Here we search for the strain along [100] under uniaxial stress that gives GeSnO4 (Cmmm) a maximum zone-centre phonon frequency without LO shift of 892.1 cm⁻¹, with a tolerance of 1.0 cm⁻¹, by running rigid-ion Morse calculations in LAMMPS 22 Jul 2025. Runs are available at 0, +1.5, +3 and +4.5 % and at no other settings.

We start at 0 % and get 917.3 cm⁻¹. The value from the first run, made at the end of the range, is too high. The remaining settings all lie on one side, so +3 % comes next. It yields 897.9 cm⁻¹. From a linear estimate through the last two runs we get about +3.9 %, so we run at the nearest available setting, +4.5 %. It gives 892.5 cm⁻¹. This is within the tolerance of the target, so the search ends here after three runs.